# A wanted elastic constant C12 sought among crystals of space group Im-3m

To identify which of 11 crystals of space group Im-3m reaches an elastic constant C12 of 175.3 GPa, within 8.0 GPa, the candidates are calculated in turn with PET-MAD-S 1.6 in UPET.

The table below lists the volume per atom of the candidates as known from earlier calculations.

```
candidate	volume per atom (Å³)
Cs3RbF4	23.1
Ti3W5	16.0
Nb3W5	16.7
Cs4ZnCl6	41.9
V3W5	15.0
Ta7Nb	18.2
ZrGa3Ir4	15.0
Li7Mg	21.1
TiV3Rh12	13.5
Ga3Ir4Si	13.6
Li3Mg5	20.8
```

The choice is guided by earlier results for crystals of space group Im-3m, in which those with a larger volume per atom mostly have a lower elastic constant C12.

1. An elastic constant C12 of 8.5 GPa is obtained for the first candidate, Cs4ZnCl6.
2. The result falls short of the target, and a candidate with a smaller volume per atom is therefore chosen, namely Cs3RbF4 (23.1 Å³). It yields 6.3 GPa.
3. For Cs3RbF4, the value departs from the target against expectation. Evidently more than the volume per atom matters, and further candidates are calculated. As the value is too low, TiV3Rh12 is calculated next, its volume per atom being smaller at 13.5 Å³. The result is 169.7 GPa.

This crystal matches the target of 175.3 GPa, and the search is stopped.